It was to be determined at which biaxial strain in the (10-10) plane the density of AlSb (wurtzite) comes to 4.19 g/cm³ within 0.01 g/cm³. Calculations were performed with GPAW 26.7.0 at the PBEsol level. Only the settings -2, -1, 0, +1 and +2 % can be used for the runs.

A first calculation was made at 0 %, yielding 4.25 g/cm³. A value that is too high has been obtained up to this point. Since stretching a crystal usually lowers its density, the setting +1 % is selected next, and the result is 4.19 g/cm³. The target of 4.19 g/cm³ is thus met within the tolerance, and the search is ended after two runs.